## Screening crystals that contain sodium by band gap

We search 8 crystals that contain sodium for one with a band gap of 3.322 eV, within 0.100 eV, and calculate the band gap with r2SCAN in GPAW for one candidate at a time. We relax the crystal structures with PBEsol before these calculations.

Each candidate comes with a known mean atomic mass, listed below.

| candidate | structure | mean atomic mass (u) |
|---|---|---|
| NaLiAlCoO4 | Cm | 22.5 |
| NaLiS | half-Heusler | 20.7 |
| NaLiCo2O4 | Pmm2 | 26.5 |
| KNa2VF6 | Fm-3m | 25.0 |
| Na2LiAlH6 | Fm-3m | 8.6 |
| NaLiSe2 | P6_3/mmc | 47.0 |
| RbNaLi2Se4 | P-6m2 | 54.8 |
| NaBi | P4/mmm | 116.0 |

Earlier results for crystals that contain sodium show that those with a higher mean atomic mass mostly have a smaller band gap, and this guides the choice.

For NaBi, the first candidate, we get 0.000 eV. Too low. We therefore turn to NaLiSe2, whose mean atomic mass is lower at 47.0 u, and obtain 0.704 eV. The last value lies below the target, so the next candidate needs a lower mean atomic mass. We choose Na2LiAlH6 (8.6 u), which gives 3.330 eV. This crystal is the one the search looks for, so it ends here.